At which strain along [100] under uniaxial stress does the uniaxial stress of NiWSe4 (P2/c) reach 1.084 GPa, within 0.100 GPa? HSE06 calculations in the unnamed plane-wave code answer this. Only the settings -1.5, -0.75, +0.75 and +1.5 % can be computed.

Starting at −0.75 %, the value is −0.715 GPa. The current value is too low, and more stretching needs more tensile stress. This points to +0.75 % as the next setting. It gives 0.653 GPa. By a linear estimate the target lies at about +1.22 %. The run at +1.5 %, the nearest setting, gives 1.371 GPa. Between +0.75 % and +1.5 % the result crosses 1.084 GPa, yet neither setting falls within tolerance. The nearer of the two is +1.5 %, giving 1.371 GPa. Interpolating linearly between them gives about +1.20 % for the target.